The question is which of 8 crystals that contain tungsten has a minimum optical phonon frequency of 136 cm⁻¹, within 3 cm⁻¹. The minimum optical phonon frequency is calculated for one candidate at a time with RPBE in SIESTA 5.4.2. From earlier calculations, mean nearest-neighbour distance is available for every candidate and is given in the table below.

```
candidate,mean nearest-neighbour distance (Å)
ZrW2Mo (P2/m),2.7817
Pt3W (I4/mmm),2.7813
WSi2 (P4/mmm),2.4406
RuW (P4/mmm),2.7688
IrW (P4/mmm),2.7860
RhW (P4/mmm),2.7682
TiWC (P3m1),2.1337
TaWMo2 (P2/m),2.7738
```

Since earlier results for crystals that contain tungsten show that a lower minimum optical phonon frequency is mostly found together with a larger mean nearest-neighbour distance, the candidates were chosen accordingly.

1. Starting with Pt3W, a value of 91 cm⁻¹ is found.
2. This is too low, so a crystal with a smaller mean nearest-neighbour distance is taken next: WSi2, with a mean nearest-neighbour distance of 2.4406 Å. It gives 193 cm⁻¹.
3. Too high a value is obtained, so the search moves to a larger mean nearest-neighbour distance. RuW, at 2.7688 Å, gives 135 cm⁻¹.

This is therefore the crystal that was being looked for, with the target of 136 cm⁻¹ met within tolerance.